## The elastic constant C33 as a search criterion across crystals of space group R3m

The goal is an elastic constant C33 of 208.6 GPa, within 10.0 GPa. We test 14 crystals of space group R3m one by one, using PET-MAD-S 1.6 in UPET. Known values of volume per atom from earlier calculations:

| candidate | volume per atom (Å³) |
|---|---|
| Sr2ZnPt | 33.3 |
| Si3Ge4Sn2C | 21.8 |
| Be4CdS5 | 16.3 |
| VTlC2 | 14.6 |
| Sr2AgPt | 35.1 |
| WSiC2 | 11.4 |
| Ga4InSb3As2 | 27.6 |
| Cu3AgGe4P4S4 | 19.5 |
| TiWCO | 10.7 |
| MgGeSeS | 20.6 |
| Ti5W3C4 | 12.7 |
| MgRuP2 | 20.4 |
| ZnCdTe2 | 31.7 |
| Si4Ge2SnC3 | 15.4 |

For crystals of space group R3m, volume per atom and elastic constant C33 mostly move in opposite directions in earlier results. A larger volume per atom therefore suggests a lower elastic constant C33.

1. First, Si3Ge4Sn2C: the elastic constant C33 is 164.4 GPa.
2. Since the value is too low, we try Cu3AgGe4P4S4. Its volume per atom of 19.5 Å³ is smaller. The result is 147.5 GPa.
3. For Cu3AgGe4P4S4, the value went the wrong way. The volume per atom alone does not decide the result. We continue. Since the value is too low, we try Be4CdS5. Its volume per atom of 16.3 Å³ is smaller. The result is 206.7 GPa.

This is the crystal sought. In total, three runs were made.